## Finding the share of Te replaced by Se at which MgCdTeS (P3m1) reaches a target maximum zone-centre vibration frequency

Which share of Te replaced by Se gives MgCdTeS (P3m1) a maximum zone-centre vibration frequency of 332.44 cm⁻¹, within 0.50 cm⁻¹? Runs with PET-MAD-S 1.6 in UPET are carried out until this is settled. Calculations can be carried out only at the following settings: 0, 33.3, 66.7 and 100 %.

We begin at 33.3 % and obtain 340.07 cm⁻¹. The value is above the target, and one run alone does not indicate the direction of change. A second run at 0 % gives 343.05 cm⁻¹.

The value moved away from the target. The search therefore turns to 66.7 %, on the other side, which gives 335.12 cm⁻¹. From the last two runs, a linear estimate gives about 89 %. The next run is made at 100 %, the setting closest to it, with the result 332.79 cm⁻¹. The target of 332.44 cm⁻¹ is reached at 100 %, with 332.79 cm⁻¹, after four runs in total.